**The biaxial strain in the (001) plane at which AlIn5P6 (Pm) reaches a target volume per atom**

At which biaxial strain in the (001) plane does the volume per atom of AlIn5P6 (Pm) reach 25.569 Å³, within 0.020 Å³? SevenNet-0 calculations in SevenNet answer this. Only -0.5, 0, +0.5 and +1 % are available as settings for the runs.

At +1 %, the first calculation yields 25.739 Å³. The current result is too high. We use the fact that stretching a crystal usually gives it more volume and choose +0.5 % as the next setting. This run gives 25.582 Å³. The result meets the target 25.569 Å³ within the tolerance, and we stop here after two runs.